Calculations with PBEsol in GPAW were used to determine at which biaxial strain in its plane the electron affinity of GaSe (single layer) came to 4.13 eV, within 0.04 eV. Runs were possible at 0, +1, +2 and +4 % and at no intermediate or further settings.

A first run was made at 0 % and gave 3.78 eV. At the outermost setting the value was too low. This left the settings on one side only, and of these +1 % was taken next. It gave 3.96 eV.

A straight line through the last two runs reached the target at about +1.9 %. The nearest available setting was +2 %, which gave 4.15 eV. That value was close enough to 4.13 eV, and no further runs were made. In total the search took three runs.